Using PET-OMat-S in UPET, we calculated the density for one candidate at a time in order to find which of 12 crystals that contain cobalt reaches 9.779 g/cm³ within 0.300 g/cm³. For each candidate the mean atomic mass is already available, and the values are listed below.

```
candidate      structure  mean atomic mass (u)
Al5Co3Rh2          P-6m2                 51.75
MnFe2CoPd2          P2/m                 73.07
CoRhRu              I4mm                 87.64
Fe6Co6NiPt          P4mm                 67.32
Ba2Mg3Zr2Co2        P2/m                 71.99
Cd3CoSe2S2          Amm2                 77.28
Fe2CoPt             Pmmm                 91.43
CeGa2Co2          I4/mmm                 79.49
Ti3CoPt2Si2Ge       Amm2                 80.17
CoAgPdSn              Pm                 97.98
Co3Ni3Pd              R3                 65.61
VGaCo2           Heusler                 59.63
```

The selection relied on a trend seen in earlier results for crystals that contain cobalt, in which a higher mean atomic mass usually accompanies a higher density.

The initial candidate was Co3Ni3Pd, whose density came out at 9.472 g/cm³. With the result below the target, the search moved to Fe6Co6NiPt, whose mean atomic mass is higher at 67.32 u, and obtained 9.524 g/cm³. As the value lies within the tolerance, this is the crystal sought, found after two runs.